## Reaching a target density in FeCo (CsCl type) through the pressure

Runs with MEAM in LAMMPS were used to locate the pressure at which the density of FeCo (CsCl type) equals 8.370 g/cm³ to within 0.020 g/cm³. The set of possible settings is fixed: 0, 3, 6 and 12 GPa.

A first calculation at 12 GPa returns 8.572 g/cm³. So far the value is too high. The next setting follows from the fact that pressure raises the density, which points to 3 GPa. Its result is 8.270 g/cm³. A straight line through the last two runs reaches the target at about 6.0 GPa. The nearest available setting is 6 GPa, which gives 8.375 g/cm³. With this result inside the tolerance, the search is complete after three runs.